Finding the share of Hf replaced by Ti that gives ZrHf3TeSe7 (single layer) a target lattice parameter a

I wanted to find the share of Hf replaced by Ti at which ZrHf3TeSe7 (single layer) has a lattice parameter a of 3.54 Å, give or take 0.01 Å, and used PBEsol in VASP to get there. Runs are only possible at 0, 33.3, 66.7 and 100 %, so I'll stick to those.

My first run was at 33.3 %, which gives 3.65 Å. This is above the target, but one run isn't enough to know where to go, so the second run was at 0 %, giving 3.72 Å. A straight line through the last two runs reaches the target at about 86 %. The nearest setting I can use is 100 %, which gives 3.54 Å. That falls inside the tolerance, and the search took three runs in total.